A target effective electron mass among crystals of four elements

Among 13 crystals of four elements, one with an effective electron mass of 0.56 mₑ is sought, within 0.02 mₑ. The candidates are calculated one by one with WC in SIESTA.

The table below lists the minimum direct gap of each candidate. These values come from earlier calculations.

\begin{tabular}{lrr}
\hline
candidate & structure & minimum direct gap (eV) \\
\hline
MgZnTeSe & Pmm2 & 1.31 \\
NaLiBi2O6 & R3 & 1.02 \\
Zn3Cd2SeS4 & R3m & 1.37 \\
Ba2CaB2O6 & R-3m & 4.41 \\
NaZr2BiO6 & P4/mmm & 2.37 \\
GaH3NF3 & Aem2 & 5.35 \\
Ba2ZrTiO6 & Amm2 & 2.30 \\
BaSrPb2O6 & Imm2 & 0.39 \\
AlGa2As2P & P3m1 & 0.97 \\
Ba3Ti2PbO9 & Cmmm & 1.55 \\
Zn3Be2Se2S3 & R3m & 2.16 \\
MgZnCdTe3 & P3m1 & 1.12 \\
ZrTiGe2O6 & I4mm & 2.46 \\
\hline
\end{tabular}

The choice of candidate relies on earlier results for crystals of four elements. In those results, the effective electron mass is mostly larger where the minimum direct gap is larger.

Candidate one is Ba3Ti2PbO9. Its calculated effective electron mass is 0.47 mₑ. The last result is too low. A larger minimum direct gap should help, so Zn3Be2Se2S3 (2.16 eV) is calculated. It gives 0.20 mₑ. The result for Zn3Be2Se2S3 moved away from the target, against the rule of thumb. So the minimum direct gap is not all that counts. The search goes on. Since the result is below the target, we pick GaH3NF3 with its larger minimum direct gap of 5.35 eV. That gives 0.56 mₑ. This matches the target of 0.56 mₑ within the tolerance. The search ends with this crystal.